Using WC in SIESTA 5.4.2, we look for the strain along [001] under uniaxial stress that brings the minimum direct gap of BaTiO3 (C222_1) to 2.127 eV, within 0.006 eV. PBE supplies the relaxed structures on which these calculations rest. We restrict the search to 0, +0.5, +1 and +1.5 %, since these are the only settings at which a run is possible.

Our first setting is +1 %. It gives 2.176 eV. The value lies above the target. A single run gives no direction, so we add a second run at +0.5 %, which gives 2.146 eV. A linear estimate from the last two runs points to about +0.18 %. We run at 0 %, the closest setting we have, and get 2.116 eV. The target, 2.127 eV, lies between the results for 0 % and +0.5 %, but neither is within the tolerance. The closest is 0 %, with 2.116 eV. A straight line between the two results reaches the target at about +0.18 %.